Matching a target band gap within a set of crystals with the rutile structure

Among 10 crystals with the rutile structure, one with a band gap of 0.8 eV, within 0.2 eV, is to be found. Candidates are calculated one at a time with PBE+D3(BJ) in the unnamed code.

Known in advance for all candidates is the mean atomic mass, given in the following table.

| candidate | mean atomic mass (u) |
|---|---|
| SiO2 | 20.0 |
| SnO2 | 50.2 |
| PbO2 | 79.7 |
| TiO2 | 26.6 |
| GeO2 | 34.9 |
| ZnF2 | 34.5 |
| MgH2 | 8.8 |
| MgC2 | 16.1 |
| IrO2 | 74.7 |
| MgF2 | 20.8 |

The choice was guided by earlier results for crystals with the rutile structure: where the mean atomic mass is higher, the band gap is mostly smaller.

The first candidate is MgC2, with a band gap of 2.5 eV.

Since the last value exceeds the target, a candidate with a higher mean atomic mass is chosen. ZnF2 (34.5 u) gives 3.5 eV.

Against the rule of thumb, ZnF2 moved the result away from the target. Clearly the mean atomic mass is not the only factor, and the search goes on. To bring the result down, IrO2 is calculated next, with a higher mean atomic mass of 74.7 u. It gives 0.0 eV.

Too low. Next comes SnO2, whose mean atomic mass is lower (50.2 u). Result: 0.8 eV.

The target is met by SnO2, at 0.8 eV. The search ends after four runs.